### The volume per atom of BaZrO3 (cubic perovskite) as a function of pressure, and where it hits the target

At which pressure does the volume per atom of BaZrO3 (cubic perovskite) reach 14.68 Å³, within 0.05 Å³? We answer this with rigid-ion Morse calculations in LAMMPS 22 Jul 2025. The settings available for the runs are 0, 3, 6 and 9 GPa, and no others.

Run one is at 0 GPa. It gives 14.78 Å³.

So far the result is too high. We know that pressure lowers the volume per atom, so the next run uses 6 GPa. It gives 14.33 Å³.

With 0 GPa and 6 GPa on either side of the target, we try 3 GPa in between and get 14.54 Å³.

We end the search without a match. The neighbouring settings 0 GPa and 3 GPa bracket the target of 14.68 Å³, yet both miss the tolerance. 0 GPa comes closest, giving 14.78 Å³, and a linear estimate puts the target at about 1.2 GPa.